The question is which of 10 crystals of space group I4/mcm has a maximum zone-centre phonon frequency without LO shift of 207 cm⁻¹, within 20 cm⁻¹. We calculate the maximum zone-centre phonon frequency without LO shift with PBE in the unnamed code, one candidate at a time.

Previous calculations supply the mean nearest-neighbour distance of each candidate. They are summarised in the following table.

| candidate | mean nearest-neighbour distance (Å) |
|---|---|
| HgPbS2 | 2.77 |
| ZnPbSe2 | 2.71 |
| MnSn2 | 2.79 |
| ScAlO3 | 1.92 |
| SrHfO3 | 2.20 |
| LaLuO3 | 2.24 |
| BePbS2 | 2.40 |
| YAlO3 | 1.98 |
| KSn2Cl5 | 2.76 |
| SrSnO3 | 2.19 |

A useful guide comes from earlier results for crystals of space group I4/mcm: where the mean nearest-neighbour distance is larger, the maximum zone-centre phonon frequency without LO shift is mostly lower.

Our first calculation was for ScAlO3. Its maximum zone-centre phonon frequency without LO shift is 885 cm⁻¹.

Too high. We therefore moved to a larger mean nearest-neighbour distance and took KSn2Cl5, with 2.76 Å. It yields 247 cm⁻¹.

The result is above the target, which points to a crystal with a larger mean nearest-neighbour distance. Next is MnSn2 (2.79 Å), giving 211 cm⁻¹.

With this value inside the tolerance, the search is complete and this crystal is the answer.